## A target ionisation energy among films that contain oxygen

The aim is to find, among 13 films that contain oxygen, a crystal whose ionisation energy is 7.02 eV within 0.10 eV. Each candidate is calculated in turn with PBE in Quantum ESPRESSO. From earlier calculations, the mean nearest-neighbour distance of every candidate is already known.

```
candidate        crystal structure    film  mean nearest-neighbour distance (Å)
MgZn2CdO4(010)                  Cm   5.1 Å                                 1.95
AlInO3(010)                     Cc   6.1 Å                                 1.80
La2SO2(11-20)                P-3m1   4.1 Å                                 2.35
GeO2(001)                     Pbcn   4.8 Å                                 1.76
SnPbO2(110)                   Imma   7.9 Å                                 2.19
GaBiO3(001)                   C2/m  20.7 Å                                 2.05
CaHfO2F2(11-20)                R3m   7.4 Å                                 2.09
TeO2(010)               P2_12_12_1   5.1 Å                                 1.87
YClO(100)                   P4/nmm   5.9 Å                                 2.35
Ca4ZnO5(110)                  I4/m  15.9 Å                                 2.24
AlIn2Cu3O6(100)               C2/m  21.4 Å                                 1.90
MgSiO3(100)                   C2/m  12.6 Å                                 1.72
MgO(110)                 rock salt   7.5 Å                                 2.05
```

Within films that contain oxygen, mean nearest-neighbour distance and ionisation energy mostly move in opposite directions in earlier results, with a larger mean nearest-neighbour distance giving a lower ionisation energy. This guides which candidate comes next.

The first candidate is MgZn2CdO4(010), and its ionisation energy comes out as 5.77 eV. Since the value is too low, GeO2(001) follows, with its smaller mean nearest-neighbour distance of 1.76 Å. The result is 7.70 eV. A straight line through the last two results puts the target at a mean nearest-neighbour distance of about 1.83 Å. Of those left, AlInO3(010) comes nearest (1.80 Å), and it gives 6.40 eV. After three runs, the search ends without a match. The results and the search rule point to a mean nearest-neighbour distance between 1.76 Å and 1.80 Å, and none of the remaining untried candidates lies in that range. The closest was AlInO3(010), with 6.40 eV.